**CsLiBr2 (P4/nmm): share of Br replaced by Cl required for a target lattice parameter c**

At which share of Br replaced by Cl does the lattice parameter c of CsLiBr2 (P4/nmm) come to 10.01 Å, within 0.04 Å? This is determined with PBE in VASP. The accessible settings are limited to 0, 25, 50, 75 and 100 %.

The first run, at 25 %, gives 9.94 Å. This falls short of the target, and a single point does not show which way to move. A run at 75 % gives 9.70 Å.

A straight line through the last two runs reaches the target at about 10 %. The nearest available setting, 0 %, gives 10.12 Å. Between the neighbouring settings 0 % and 25 % the result passes the target of 10.01 Å, yet neither run is within tolerance. The nearest result is 9.94 Å, from 25 %. Interpolating linearly gives about 15 % for the target.